This search uses r2SCAN in the unnamed code to find out at which pressure the mean nearest-neighbour distance of YIn3 (Cu3Au type) comes to 3.23 Å, within 0.01 Å. The available settings are limited to 0, 2, 4, 6 and 8 GPa.

We start at 0 GPa, which gives 3.26 Å. The current value is too high. It is known that pressure usually brings the atoms closer together, so 2 GPa is the sensible next setting. It gives 3.23 Å. That is within tolerance of the target, so the search stops here after two runs.